At what pressure does the density of MnCdPb2O4 (P4/mmm) reach 8.1 g/cm³, within 0.1 g/cm³? Calculations with PBE in VASP answer this. Calculations can be done for 0, 4, 8 and 12 GPa and for no other setting.

Start at 12 GPa. This gives 9.4 g/cm³. So far the result is too high. We know that pressure raises the density. That points to 4 GPa, which gives 8.7 g/cm³.

A linear estimate from the last two points gives about -2.9 GPa. We run the closest available setting, 0 GPa, and get 8.1 g/cm³. The target is 8.1 g/cm³, and this result lies within the tolerance. We stop here.